Tuning the band gap of Ba2ZrTiO6 (Fm-3m) by strain along [001] under uniaxial stress

Using PBEsol in ABINIT, we search for the strain along [001] under uniaxial stress that gives Ba2ZrTiO6 (Fm-3m) a band gap of 2.302 eV, within 0.004 eV. Only the settings -3.6, -2.4, -1.2 and 0 % were available for the calculations.

At 0 %, the first calculation gives 2.327 eV. With the first run at an extreme setting and its value too high, every remaining setting lies on one side of it. Of these, we take −2.4 % next, and it gives 2.275 eV. Going by a straight line through the last two runs, the target lies at about −1.2 %. So the next run is at −1.2 %, the nearest possible setting, which gives 2.302 eV. Since the result now agrees with the target within the tolerance, no further runs are needed.

For reference, every run from this section is collected in the following table, in the order it was carried out.

\begin{tabular}{lr}
\hline
strain (\%) & band gap (eV) \\
\hline
0 & 2.327 \\
-2.4 & 2.275 \\
-1.2 & 2.302 \\
\hline
\end{tabular}